Question for this entry: at which share of Ge replaced by Si does the lattice parameter b of Ge2Sn3 (Cm) come to 4.371 Å (within 0.004 Å)? I answer it with PBEsol runs in GPAW. I can only run the calculations at 0, 25, 50, 87.5 and 100 %.

First setting tried: 87.5 %. Result: 4.344 Å. That falls short of the target. I needed a second point to see the direction and took 100 %: 4.335 Å.

Drawing a straight line through the last two points puts the target near 50 %. At 50 %, the nearest available, the result is 4.371 Å. That matches 4.371 Å within tolerance. Done.

Below is each run I described above, listed in the order of running.

```
share replaced (%)  b (Å)
87.5                4.344
100                 4.335
50                  4.371
```